Among 10 crystals of three elements, we search for one with an effective hole mass of 1.488 mₑ within 0.080 mₑ, calculating each candidate separately with PW91 in SIESTA 5.4.2. For each candidate, the band gap from earlier calculations is listed here.

```
candidate  structure  band gap (eV)
Zn6SeS5         P3m1           1.74
Na5I2Cl3        C2/m           3.56
Mg6ZnS7         R-3m           1.93
CdZnS2          P3m1           1.43
Na3BrO         Pm-3m           1.98
ScInO3          C2/m           2.57
Ga4As3P           Cm           0.41
ScIn3O6           Cm           1.38
LaScO3          R-3c           4.01
LiBiTe2         R-3m           1.08
```

Here we rely on earlier results for crystals of three elements, in which a larger band gap mostly goes together with a larger effective hole mass. Starting with ScInO3, the calculation gives an effective hole mass of 2.721 mₑ. To bring the result down, the search picks a crystal with a smaller band gap: LiBiTe2 (1.08 eV). It gives 0.795 mₑ. By a straight line through the two latest results, the target lies near a band gap of 1.62 eV. Trying Zn6SeS5 (1.74 eV) gives 0.445 mₑ. Here the rule of thumb fails: Zn6SeS5 lies further from the target, so more than band gap matters. The search proceeds. As the value falls short of the target, the next candidate should have a larger band gap. This is Na3BrO, at 1.98 eV, which gives 1.506 mₑ. Since this crystal meets the target, the search is complete after four runs.